### The shortest interatomic distance of CsPbBr3 (cubic perovskite) as a function of biaxial strain in the plane normal to [001]

Using PBE in the unnamed code, we look for the biaxial strain in the plane normal to [001] at which CsPbBr3 (cubic perovskite) reaches a shortest interatomic distance of 2.994 Å, allowing a deviation of 0.001 Å. We cannot choose the setting freely, because runs are possible only at 0, +0.6, +1.2, +1.8, +2.4 and +3 %.

We start at +1.2 % and obtain 2.991 Å. The result is too low, but from one point we cannot yet see the direction. A second run at +0.6 % gives 2.996 Å. At this point the target of 2.994 Å is bracketed by the neighbouring settings +0.6 % and +1.2 %, yet both results still miss the tolerance. The closest result belongs to +0.6 %, namely 2.996 Å. If we join the two results by a straight line, it crosses the target at about +0.84 %.